We're searching for the share of Pt replaced by Pd that gives CoNiPt2 (Cmmm) a Debye temperature of 317 K, plus or minus 2 K, by running EAM in LAMMPS at several settings. The set of possible runs is limited to 25, 50, 75 and 100 %.

The first run, at 50 %, gives 301 K.

That's under the target, and a single run doesn't show the direction. So we try 25 %, and that gives 288 K.

A linear estimate from the last two points puts the target near 81 %. So we go to 75 %, the closest available setting, and get 316 K.

This result is within the tolerance, which ends the search.